## Matching a wanted elastic constant C13 among crystals of three elements

This section looks for one among 11 crystals of three elements with an elastic constant C13 of 41.96 GPa, within 5.00 GPa. Candidates are calculated one at a time with PET-MAD-S 1.6 in UPET.

Earlier calculations give the mean nearest-neighbour distance for every candidate. They are listed below.

```
candidate,structure,mean nearest-neighbour distance (Å)
BaMg2Pb,P4/mmm,3.343
Al2HgTe4,I-4,2.667
CdHgS2,P3m1,2.554
AlIn4As5,R3m,2.581
TiWN,P3m1,2.092
HfGeO4,I4_1/a,1.831
TiVC,R3m,2.043
Ga5GePb2,P3m1,2.629
Ga5In3Sb8,P3m1,2.697
Cu4SbAs,P4mm,2.509
Ta3VS10,P-4,2.209
```

For crystals of three elements, a larger mean nearest-neighbour distance mostly goes with a lower elastic constant C13. The search uses this as a guide.

The first candidate is TiVC. Its elastic constant C13 comes out as 93.86 GPa.

This lies above the target. A crystal with a larger mean nearest-neighbour distance is tried next: Cu4SbAs, at 2.509 Å. The result is 88.35 GPa.

Since this is too high, Ga5In3Sb8 is chosen next. Its mean nearest-neighbour distance, 2.697 Å, is larger. It gives 21.73 GPa.

By a linear estimate, the target needs a mean nearest-neighbour distance of about 2.640 Å. Among the remaining crystals, Ga5GePb2 is closest (2.629 Å). It gives 32.98 GPa.

This is too low. So the next candidate should have a smaller mean nearest-neighbour distance. It is CdHgS2, with a mean nearest-neighbour distance of 2.554 Å. It gives 42.34 GPa.

This crystal is the one sought. The search took five runs.